Among 15 crystals that contain potassium, a transverse speed of sound of 2.965 km/s (tolerance 0.060 km/s) is sought. Each candidate is calculated in turn with PET-OMAD-S using UPET. Earlier calculations give the volume per atom of each candidate:

```
candidate                 volume per atom (Å³)
KZnF3 (cubic perovskite)                 13.32
K3NaMg4Sb4 (I4mm)                        30.18
KMgH3 (cubic perovskite)                 12.58
K3Sb (P6_3/mmc)                          41.67
Rb3KI4 (Pm-3m)                           47.27
K4TeSe (P4/mmm)                          40.31
K2Li2SeS (Imma)                          22.41
KYSe2 (R-3m)                             28.09
Cs3KH4 (Pm-3m)                           28.76
K4Na4Si3GeAs8 (C2)                       26.98
K3P (P6_3/mmc)                           34.14
K4CdAs2 (R-3m)                           37.42
KZnP (P6_3/mmc)                          23.73
K3SbS3 (R3c)                             28.86
K4CdP2 (R-3m)                            35.02
```

Trend from earlier results, limited to crystals that contain potassium: larger volume per atom, mostly lower transverse speed of sound. Candidates are picked accordingly.

Run 1 is KMgH3. Its transverse speed of sound is 4.262 km/s. To bring the value down, K3SbS3 is taken next, with a larger volume per atom of 28.86 Å³. It gives 1.941 km/s. Joining the last two results by a straight line, the target corresponds to a volume per atom near 21.68 Å³. Next is K2Li2SeS, at 22.41 Å³, giving 2.554 km/s. Too low. The next choice is KZnF3, whose volume per atom is smaller at 13.32 Å³. It yields 3.002 km/s. This is the crystal that was looked for, after four runs.